### Screening crystals that contain copper for a target elastic constant C13

Which of 14 crystals that contain copper has an elastic constant C13 of 38.90 GPa, within 6.00 GPa? I calculate the elastic constant C13 with PBEsol in SIESTA 5.4.2, one candidate at a time. From earlier calculations I already have the volume per atom for every candidate:

| candidate | structure | volume per atom (Å³) |
|---|---|---|
| AlCdCuHgSe4 | I-4 | 24.6 |
| NiCu6Pt | P4/mmm | 11.6 |
| Al3CuP2Se2 | P-4m2 | 21.3 |
| GaCuSe2 | I-42d | 22.3 |
| NbCu3Te3Se | R3m | 25.0 |
| CuHgO2 | P3m1 | 13.5 |
| CaCuSe2 | P4/mmm | 22.6 |
| CuGePF | P4/mmm | 14.5 |
| Cu2BrCl | R-3m | 17.2 |
| InCuSn2 | P4/mmm | 22.3 |
| Zn3Ni2Cu | P4/mmm | 11.7 |
| InCuTeS | R3m | 26.0 |
| CuPbH4 | P4/mmm | 9.6 |
| Al3CuAs2Te2 | P-4m2 | 25.3 |

The choice follows what earlier results show for crystals that contain copper, namely that the elastic constant C13 tends to fall as the volume per atom rises.

First I calculate GaCuSe2 and get 53.51 GPa.

Above the target. A crystal with a larger volume per atom comes next, AlCdCuHgSe4 with 24.6 Å³, giving 59.46 GPa.

The rule of thumb fails for AlCdCuHgSe4: its result is further from the target. So the volume per atom does not settle it, and I keep searching. To bring the value down, I turned to a crystal with a larger volume per atom. That was InCuTeS, at 26.0 Å³, which gave 39.50 GPa.

The result lies within the tolerance, so this crystal is the one sought.